At which biaxial strain in the (0001) plane does the volume per atom of ZrVWC2 (R3m) reach 11.82 Å³, within 0.03 Å³? We answered this with calculations using PBEsol in VASP. Calculations are available only at -1.2, 0, +1.2 and +2.4 %, so the answer is limited to these settings.

A first calculation at 0 % yields 12.00 Å³. Given that stretching a crystal usually gives it more volume, a value that is too high points toward -1.2 %, and the run there gave 11.82 Å³. The target, 11.82 Å³, is thus reached within the tolerance after two runs, and the search ends.